The task here is to find the biaxial strain in the (001) plane at which the mean nearest-neighbour distance of Ti3WO8 (C2/m) comes to 1.9733 Å, within 0.0010 Å. We answer it by calculation with PET-OMat-S in UPET. For this question the available settings are -1, 0, +1 and +2 %, and the answer must be drawn from among them.

The first run, at 0 %, gives 1.9775 Å.

The value so far is too high. Since stretching a crystal usually moves its atoms apart, the next setting lies on the side that corrects this, and it is −1 %. It gives 1.9710 Å. The search ends without a setting that meets the tolerance. The neighbouring settings −1 % and 0 % give results on either side of 1.9733 Å, and of these −1 % comes closest, with 1.9710 Å. Interpolating linearly between them places the target at about −0.6 %.